## Selection of crystals of space group Fm-3m by transverse speed of sound

For 8 crystals of space group Fm-3m, the transverse speed of sound is calculated successively with GFN1-xTB in tblite until one is found with a value of 3.004 km/s, within 0.060 km/s. Each candidate's mean atomic mass has been determined previously and is shown below.

| candidate | mean atomic mass (u) |
|---|---|
| TiRh7 | 96.03 |
| Ir7Sb | 183.41 |
| Pt7Sn | 185.53 |
| Rh7Sn | 104.89 |
| AlPd7 | 96.49 |
| TiIr7 | 174.18 |
| Ir7W | 191.17 |
| Rh7W | 113.03 |

The choice of candidates rests on earlier findings for crystals of space group Fm-3m, according to which their mean atomic masses and transverse speeds of sound mostly vary in opposite directions.

The first candidate is Rh7W, and its transverse speed of sound comes out at 2.802 km/s.

As the result is too low, AlPd7 is chosen next, its mean atomic mass of 96.49 u being lower. It produces 1.421 km/s.

Against the expectation from the rule of thumb, AlPd7 gives a value further from the target. The mean atomic mass is therefore not the sole factor, and the search proceeds. As the result is too low, TiRh7 is chosen next, its mean atomic mass of 96.03 u being lower. It produces 3.042 km/s.

This crystal is therefore the one sought, and the search concludes.